**Finding the strain along [001] under uniaxial stress at which Mo (bcc) reaches a target uniaxial stress**

This search varies the strain along [001] under uniaxial stress for Mo (bcc) until its uniaxial stress comes within 0.90 GPa of 7.20 GPa. Each run uses AM05 in SIESTA. Runs are possible only at -2.4, -1.2, +1.2 and +2.4 %.

The first try uses -1.2 % and yields -5.20 GPa. The current result is too low. It is known that more stretching needs more tensile stress. This points to +2.4 %, which gives 9.50 GPa.

The target lies between the results at -1.2 % and +2.4 %, so the next run uses +1.2 %, between the two. It gives 4.97 GPa. +1.2 % and +2.4 % sit next to each other in the list of settings. Their results enclose 7.20 GPa, but each misses it by more than the tolerance. The search stops here with +1.2 % as the closest, at 4.97 GPa. A straight line between the two points crosses the target near +1.8 %.

This table collects the runs described above and keeps their original order.

| strain (%) | uniaxial stress (GPa) |
|---|---|
| -1.2 | -5.20 |
| 2.4 | 9.50 |
| 1.2 | 4.97 |